## Finding the biaxial strain in its plane that gives BN (single layer) a chosen ionisation energy

The question is: what biaxial strain in its plane brings the ionisation energy of BN (single layer) to 5.93 eV, to within 0.01 eV? The calculations use PBEsol in GPAW. Runs can be done at 0, +0.8, +1.6 and +2.4 %, and at no other setting.

Starting at 0 %, the calculation gives 5.90 eV.
The result of the first run, made at the edge of the range of settings, was below the target. This leaves settings on one side only. Of these, +0.8 % is run next, with the result 5.93 eV.
The value is close enough to the target of 5.93 eV, so no further run is needed.